A target estimated Vickers hardness sought within crystals that contain gallium

Which of 10 crystals that contain gallium has an estimated Vickers hardness of 3.33 GPa, to within 0.20 GPa? Candidates are calculated one after another with PET-OMAD-S in UPET 0.3.1.

The formation energy of each candidate is known from earlier calculations and is listed below.

| candidate | structure | formation energy (eV/atom) |
|---|---|---|
| Al4Ga3As2P5 | R3m | −0.4664 |
| AlGa2In2As3P2 | Cm | −0.2994 |
| Ga3InB2P6 | P-4m2 | −0.1673 |
| GaInN2 | I-42d | −0.2874 |
| AlGa3In2Sb6 | P31m | −0.0918 |
| Ga6Sb2AsP3 | P3m1 | −0.2399 |
| Ga8SbP5N2 | R3m | −0.2009 |
| Al3Ga3InSb7 | Cm | −0.1085 |
| GaIn3As4 | P-43m | −0.2140 |
| Ga4SbAsP2 | I-42m | −0.2747 |

Previous results for crystals that contain gallium suggest that the estimated Vickers hardness is mostly lower when the formation energy is higher, and the candidates are chosen accordingly.

The first candidate is Ga3InB2P6, whose estimated Vickers hardness comes out as 8.20 GPa. Too high, so AlGa3In2Sb6 is tried next, with a higher formation energy of −0.0918 eV/atom. Its result is 3.41 GPa. This is close enough to the target of 3.33 GPa, and the search concludes with this crystal after two runs.